# Screening films with (010) faces by electron affinity

Among 11 films with (010) faces, find one with an electron affinity of 4.49 eV to within 0.08 eV. Each candidate needs its own LDA calculation in GPAW. The calculations used structures already relaxed with a different method, PBEsol.

From earlier calculations we have the band gap of all candidates. The table lists them.

\begin{tabular}{lrrr}
\hline
candidate & crystal structure & film & band gap (eV) \\
\hline
In4Te3O3(010) & Cm & 6.3 Å & 0.49 \\
PbCl2(010) & Pnma & 4.5 Å & 2.98 \\
GeSnTe2(010) & Cm & 4.3 Å & 0.57 \\
Al3InAs4(010) & Cm & 10.2 Å & 0.80 \\
ZnCdO2(010) & Pmc2\_1 & 6.0 Å & 1.05 \\
ZrTiPb2O6(010) & Amm2 & 8.0 Å & 2.65 \\
MgSnO2(010) & P2\_1/m & 7.0 Å & 1.70 \\
K3Se2Cl3O7(010) & – & 8 Å, Se at the surface & 2.32 \\
AlIn2P3(010) & Cc & 18.2 Å & 1.11 \\
Ga5Sb4As(010) & Cm & 4.3 Å & 1.03 \\
InI(010) & Cmcm & 6.2 Å & 2.03 \\
\hline
\end{tabular}

Among films with (010) faces, a larger band gap mostly goes with a smaller electron affinity. We use this to choose the next candidate.

AlIn2P3(010) comes first. Its electron affinity is 4.36 eV. That is too low. So we pick a crystal with a smaller band gap: Ga5Sb4As(010), whose band gap is 1.03 eV. It gives 3.89 eV. So Ga5Sb4As(010) moved us away from the target. The rule of thumb fails here, and the band gap is not the whole story. The search goes on. A smaller band gap should bring the value up. So we try In4Te3O3(010), at 0.49 eV. The result is 5.06 eV. The last two results, joined by a straight line, point to a band gap of roughly 0.75 eV. Next: Al3InAs4(010) (0.80 eV), result 4.52 eV. So this crystal is the one sought. We stop here.